We want a crystal with a formation energy of -1.03 eV/atom, give or take 0.06 eV/atom, from a set of 10 crystals that contain lead. Each candidate gets its own LDA calculation in Quantum ESPRESSO 7.5. We have the mean nearest-neighbour distance for all candidates from earlier calculations. They are listed here.

| candidate | mean nearest-neighbour distance (Å) |
|---|---|
| Pb2SeSO6 (Pm) | 1.80 |
| ScPb3S4 (Pm-3m) | 2.85 |
| MgTi2PbO6 (I4mm) | 1.92 |
| PbO (zinc blende) | 2.38 |
| TaPb2BiO6 (Fm-3m) | 2.19 |
| Pb3TeSeS (P3m1) | 3.00 |
| GePbO4 (Pmn2_1) | 1.95 |
| CsLiPb2Cl6 (P4/mmm) | 2.97 |
| Y6InPbC2 (P4/mmm) | 2.60 |
| SnPb4Se5 (I4/mmm) | 2.98 |

Earlier results for crystals that contain lead show that those with a larger mean nearest-neighbour distance mostly have a higher formation energy. We use this to choose the next candidate. For Pb2SeSO6, the first candidate, the calculation gives -1.45 eV/atom. The result is too low. We move to TaPb2BiO6, whose mean nearest-neighbour distance is larger at 2.19 Å, and get -1.89 eV/atom. This time the mean nearest-neighbour distance misled, and the result for TaPb2BiO6 moved away from the target. The search goes on. Since the result is too low, we turn to ScPb3S4, which has a larger mean nearest-neighbour distance (2.85 Å). It gives -0.81 eV/atom. By a linear estimate, the target needs a mean nearest-neighbour distance of about 2.72 Å. Among the remaining crystals, Y6InPbC2 is closest at 2.60 Å. Its result is -0.65 eV/atom. With Y6InPbC2 the result moved further from the target, so the mean nearest-neighbour distance is only a rough guide. We continue. Since the result is too high, we turn to PbO, which has a smaller mean nearest-neighbour distance (2.38 Å). It gives -1.06 eV/atom. This is the one. No further candidates are needed.